Sought: the share of Mg replaced by Au at which MgO (rock salt) has a maximum gap near the Fermi level of 2.06 eV, within 0.10 eV. Calculations with r2SCAN in the unnamed plane-wave code. The available settings are limited to 0, 3.7, 6.25 and 12.5 %.

First run at 0 % gives 5.68 eV. 6.25 % is tried next, as the first run, made at the outermost setting, came out too high and left settings on one side only. Result: 1.77 eV. The target lies between the results at 0 % and 6.25 %, so next 3.7 %: 2.03 eV. That matches 2.06 eV within tolerance, and the search stops here, after three runs. Interpolating between runs gives about 3.67 % for exactly 2.06 eV.